**Finding the share of Hf replaced by Ti at which Hf (hcp) reaches a target mean nearest-neighbour distance**

Which share of Hf replaced by Ti gives Hf (hcp) a mean nearest-neighbour distance of 3.094 Å, within 0.020 Å? Runs with PBE in VASP 6.6.1 are carried out until this is settled. Calculations can be carried out only at the following settings: 0, 25, 50, 75 and 100 %.

Starting at 100 %, the value comes out as 2.873 Å. An extreme setting was tried first. Its result falls short of the target, which leaves settings on one side only. Next: 50 %, with 2.975 Å.

The direction is correct, yet the step was too small. We proceed to 25 % and obtain 3.050 Å. A straight line through the last two runs reaches the target at about 10 %. The nearest available setting is 0 %, which gives 3.131 Å. The search ends without a setting that meets the tolerance. Between the neighbouring settings 0 % and 25 % the result passes the target of 3.094 Å, yet both results lie outside the tolerance. The best available is 0 %, which gives 3.131 Å, and a straight-line estimate puts the target at about 11 %.